Selection of a crystal by minimum direct gap from crystals that contain bismuth

Which of 9 crystals that contain bismuth had a minimum direct gap of 1.09 eV, to within 0.10 eV, was determined by calculating one candidate at a time with PBE+D3 in Quantum ESPRESSO. Structural relaxation had been carried out earlier with a different method, r2SCAN+D3(BJ). For all candidates, the mean atomic mass had been known in advance:

| candidate | mean atomic mass (u) |
|---|---|
| CuBiSCl2 (Cmcm) | 75 |
| Cd3Bi2S2Cl8 (C2/m) | 74 |
| Mg3Bi2S2Cl8 (C2/m) | 56 |
| Hg3Bi2S2Cl8 (C2/m) | 91 |
| Bi2Te2Se (R-3m) | 150 |
| LiBiSCl2 (Cmcm) | 64 |
| Bi2Se3 (R-3m) | 131 |
| Zn3Bi2S2Cl8 (C2/m) | 64 |
| Bi2Sb4Te9 (P-3m1) | 137 |

In earlier results for crystals that contain bismuth, those with a higher mean atomic mass had mostly shown a smaller minimum direct gap. The candidates were selected on this basis.

1. First, Bi2Sb4Te9 was calculated, giving 0.22 eV.
2. Since the value was below the target, the search moved to a lower mean atomic mass with Bi2Se3, at 131 u, which gave 0.35 eV.
3. A linear estimate through the last two results suggested a mean atomic mass near 97 u. The nearest remaining candidate, Hg3Bi2S2Cl8 at 91 u, yielded 3.05 eV.

The search was stopped at this point. Judged by the results and by the rule behind the search, the crystal sought should have had a mean atomic mass from 91 u to 131 u. None of the untried candidates lay within these bounds. The closest value recorded, 0.35 eV, belonged to Bi2Se3.